To find the biaxial strain in the (001) plane at which Sr2ZrRuO6 (I4/m) has a volume per atom of 12.697 Å³ within 0.030 Å³, runs at several settings are calculated with PBE in the unnamed code. Calculations are available only at -3, -2, -1 and 0 %.

At 0 %, the first calculation gives 13.251 Å³. The value found up to this point is too high. Stretching a crystal usually gives it more volume, so the search moves to -1 %, where the result is 13.069 Å³. The last two runs, joined by a straight line, point to about -3.0 %. The nearest setting on offer is -3 %. It gives 12.715 Å³. The target is reached within the tolerance, and the search finishes here.